Here the question is which of 14 crystals that contain germanium reaches a minimum direct gap of 7.09 eV within 0.20 eV, answered by calculating one candidate at a time with mBJ in VASP. Structural relaxation had been carried out separately with r2SCAN, prior to the calculations reported here. The mean atomic mass is already known for every candidate and is listed below.

```
candidate              mean atomic mass (u)
Ag2GePbO4 (Ama2)                         70
TiGe2SnO6 (Fm-3m)                        41
MgCdWGeO6 (R3)                           49
SiGe (Pmm2)                              50
SiGeO4 (P2)                              27
TlGeI3 (R3m)                            132
CdAg2GeSe4 (I-42m)                       90
Ru4SiGe3 (R3)                            81
ZrPtGe (half-Heusler)                   120
ZnGeO3 (R-3)                             37
GeN2 (Pa-3)                              34
SiGeO4 (P6_3mc)                          27
Li2ZnGeTe2Se2 (P1)                       71
MgGeO3 (R32)                             29
```

In earlier results for crystals that contain germanium, a higher mean atomic mass usually came with a smaller minimum direct gap. Candidates were selected with this in mind.

For ZnGeO3, the first candidate, the result is 4.62 eV.

Below target. Next is SiGeO4 (P2), chosen for its lower mean atomic mass (27 u), with the result 6.96 eV.

Because this result lies within the tolerance, this crystal is the one sought, identified after two runs.